## The thickness of a film with (11-20) faces at which TaNbAsP (P3m1) reaches the wanted surface energy

The aim was a surface energy of 1.95 J/m² for TaNbAsP (P3m1), within 0.01 J/m², by adjusting the thickness of a film with (11-20) faces. All runs were PBE calculations in CP2K 2026.2. The calculations can only be run at 5.1, 6.7, 8.4 and 10.1 Å.

Starting at 8.4 Å, I obtained 2.18 J/m².

That is above the target. To see which way the value moves, a second run was needed, and at 5.1 Å it gave 1.95 J/m². That falls within the tolerance, so no further runs were needed.